Using PBE in SIESTA 5.4.2, we will calculate the mean nearest-neighbour distance of 13 crystals that contain aluminium one by one until we find one at 2.79 Å, allowing a deviation of 0.04 Å.

As a starting point, the known mean atomic mass of every candidate is listed in the table below.

```
candidate,structure,mean atomic mass (u)
Al6PN5,Cm,21.91
TiAl2Ag,P4/mmm,52.43
Sc3AlC,Pm-3m,34.77
Al3Ag,Cmmm,47.20
Al2O3,Fdd2,20.39
Ta3Al3N8,P-6,52.56
YAl2N3,Immm,30.82
LaAlO3,I4/mcm,42.78
Al2O3,P3_121,20.39
AlBP2,P-4m2,24.93
Al2In3Sb3As2,Imm2,91.35
TiAl8Ag3,C222,48.94
Al2CoCu,I4/mmm,44.11
```

What do earlier results for crystals that contain aluminium tell us? Mostly, a higher mean atomic mass goes together with a larger mean nearest-neighbour distance, and we will let this guide the choice. Starting with YAl2N3, the calculation yields 2.09 Å. Because the result is too low, we choose TiAl2Ag, whose mean atomic mass of 52.43 u is higher. Its result is 2.82 Å. This crystal matches the target, which ends the search after two runs.